What pressure gives Na2TaNbO6 (Pmm2) a change in volume per atom of −3.56 %, within 0.30 %? PBEsol calculations in VASP provide the answer. Calculations are available only at 3, 6, 9 and 12 GPa.

The first run, at 3 GPa, gives −1.60 %. At the first setting, which lies at one end of those available, the value is too high. It follows that the next candidate is 6 GPa. This run gives −3.03 %.

Right direction, not far enough: the next run, at 9 GPa, gives −4.33 %. Between 6 GPa and 9 GPa no further setting exists, although the target of −3.56 % falls between their results. Neither is close enough. 6 GPa comes closest, at −3.03 %, and a straight line through both results reaches the target at roughly 7.2 GPa.